Aim: to find the strain along [001] under uniaxial stress at which the density of Hf3TiN2 (Amm2) reaches 11.412 g/cm³, within 0.010 g/cm³. Method: PBE calculations in CP2K. The protocol allows calculations at -1.2, 0, +1.2 and +2.4 % and at no intermediate or further settings.

The first run is made at 0 % and gives 11.496 g/cm³.

At this stage the result is too high, and stretching a crystal usually lowers its density. Setting +1.2 % is therefore run next. It gives 11.414 g/cm³. This meets the target of 11.412 g/cm³ within the tolerance, and the search stops here.